## Which thickness of a film with (110) faces gives AlSb (zinc blende) the wanted electron affinity

At which thickness of a film with (110) faces does the electron affinity of AlSb (zinc blende) reach 4.165 eV, within 0.040 eV? r2SCAN calculations in VASP answer this. The crystal structures were relaxed beforehand with PBE. No setting other than 6.6, 11, 15.4 and 19.8 Å can be run.

At 15.4 Å, the first run yields 4.236 eV. This is too high, and a single run does not show which way to go. A second run at 6.6 Å gives 4.911 eV. The step took the value away from the target. Going to 19.8 Å instead gives 4.141 eV. That result meets the target of 4.165 eV within the tolerance. The search stops after three runs.

All runs described above are listed below in the order they were made.

\begin{tabular}{lr}
\hline
thickness (Å) & electron affinity (eV) \\
\hline
15.4 & 4.236 \\
6.6 & 4.911 \\
19.8 & 4.141 \\
\hline
\end{tabular}